Progress on finding the share of Cl replaced by Br that gives CsCdCl3 (cubic perovskite) the wanted density

Our aim was to locate the share of Cl replaced by Br at which CsCdCl3 (cubic perovskite) has a density of 4.416 g/cm³, allowing a deviation of 0.050 g/cm³, and we did this through a series of PBEsol calculations in CP2K. Only the settings 0, 33.3, 66.7, 83.3 and 100 % were available for runs, and no values between them have been computed.

At 100 %, the first calculation returned 4.767 g/cm³. After the first run, made at an extreme of the range, came out too high, the direction of the search was fixed, and the following run at 66.7 % produced 4.553 g/cm³. A linear estimate from the latest two points places the target at roughly 45 %, and the run at the nearest setting, 33.3 %, returned 4.312 g/cm³. The search ended without a setting that meets the tolerance. The target of 4.416 g/cm³ lies between the results for the neighbouring settings 33.3 % and 66.7 %, but neither comes close enough, and the nearer of the two is 33.3 % with 4.312 g/cm³. A straight line between the two results reaches the target at about 48 %.

The table below lists all runs described so far, in the order in which they were made.

| share replaced (%) | density (g/cm³) |
|---|---|
| 100 | 4.767 |
| 66.7 | 4.553 |
| 33.3 | 4.312 |